For Fe2CoNi3Pt2 (Pmmm), the pressure is sought at which the density equals 13.3 g/cm³ within a tolerance of 0.1 g/cm³. The calculations use r2SCAN in VASP 6.6.1. At settings other than 0, 4, 8 and 16 GPa, no runs could be done.

Starting at 0 GPa, one obtains 12.4 g/cm³. The current result is too low, and pressure raises the density. This fixes the side on which the next setting is chosen. At 8 GPa the calculation gives 12.9 g/cm³. Drawing a straight line through the two most recent results gives an estimate of about 14.4 GPa. At the nearest available setting, 16 GPa, the value is 13.3 g/cm³. Since this value satisfies the tolerance, the search terminates after three runs.